Problem: among 13 crystals that contain tellurium, find one with a density within 0.3 g/cm³ of 7.1 g/cm³. Method: PBE, in the unnamed code, calculating one candidate after another. We already know the mean atomic mass of all candidates:

```
candidate	structure	mean atomic mass (u)
Mo2Te	P6/mmm	106.50
MgZnBeCdTe4	P1	90.19
Be3TeO2	P4mm	31.11
Mg3Te2O	P-62m	57.35
Bi2Te3	I4/mmm	160.15
KTe2Cl	P6/mmm	82.44
Mg3Te2	P-3m1	65.62
TiTe2	P6_3/mmc	101.02
WTe	wurtzite	155.72
Ge3Te2S	R-3m	84.19
Be2CdTe3	I-4m2	85.54
Zn3BeTe4	I-42m	89.44
K3TeH	P4/mmm	49.18
```

Earlier calculations on crystals that contain tellurium show that the density mostly increases with the mean atomic mass. This rule, which we apply only to crystals that contain tellurium, guides the choice. Starting with Zn3BeTe4, we find a density of 5.4 g/cm³. We are below the target, so we move to Mo2Te, with a higher mean atomic mass of 106.50 u. Its result is 8.6 g/cm³. The linear estimate from the last two results is a mean atomic mass of about 98.50 u. We take TiTe2, whose mean atomic mass of 101.02 u is nearest, and obtain 7.0 g/cm³. We have found the crystal we were looking for, which ends the search.